The aim of this part is to find the biaxial strain in the (001) plane at which the in-plane stress of Si3Sn2 (Cm) reaches -0.9 GPa, to within 0.2 GPa, using PET-OMat-S calculations in UPET 0.3.1. Only the settings -2, -1, +1 and +2 % were available for the runs.

At +1 %, the first calculation gives 1.1 GPa. Physics gives a clear hint here: more stretching needs more tensile stress. With the value too high, the next setting to try was -1 %, and it produced -1.0 GPa. This value is sufficiently close to the target, and so no further runs were needed. Interpolation between the runs places exactly -0.9 GPa at roughly -0.90 %.